We want the biaxial strain in the (001) plane at which Hf2Cu (I4/mmm) has a Fermi velocity of 3.92 ×10⁵ m/s, within 0.02 ×10⁵ m/s. To find it, runs are made with PBEsol in FLEUR. Before these calculations, the structures were relaxed with r2SCAN. Only the settings -1.6, -0.8, 0, +0.8 and +1.6 % are available for calculation.

A first calculation at +0.8 % yields 3.77 ×10⁵ m/s. The value is too low. A single run cannot tell us in which direction to move, so we try −0.8 % next, which gives 3.97 ×10⁵ m/s. Since the target falls between the values at −0.8 % and +0.8 %, we try 0 %, which lies in between, and obtain 3.85 ×10⁵ m/s. The search ends without a setting that fits. Between −0.8 % and 0 %, which sit next to each other among the available settings, the results bracket 3.92 ×10⁵ m/s but both miss the tolerance. The nearer one is −0.8 %, giving 3.97 ×10⁵ m/s, and a straight-line estimate places the target at about −0.47 %.